Among 10 crystals of space group Amm2 that contain boron, I looked for one with a density of 12.50 g/cm³ (within 0.20 g/cm³), calculating the candidates one after another with PBEsol in GPAW 26.7.0. Below are the candidates together with their mean atomic mass, which is known already.

```
candidate     mean atomic mass (u)
Hf3CoRu2B3                   92.11
Ti3Ga2Cu3B                   53.83
CrFe2B3                      32.69
FeCo2NiB4                    34.46
Ti3Ga2Pt3B                   97.68
Mn3W3B4                      75.96
Ti3Ga2Pd3B                   68.12
Rb2KTa3B2O12                 48.32
Ti3Ga2Ni3B                   52.22
CoAuB2                       69.38
```

The choice of candidates is guided by earlier results for crystals of space group Amm2 that contain boron, in which a higher mean atomic mass has mostly gone together with a higher density.

The search begins with CrFe2B3, for which the density is 6.77 g/cm³. That is too low, so the next candidate should have a mean atomic mass that is higher: Mn3W3B4, with 75.96 u. It gives 12.63 g/cm³. This is the crystal we were looking for, so the search stops here.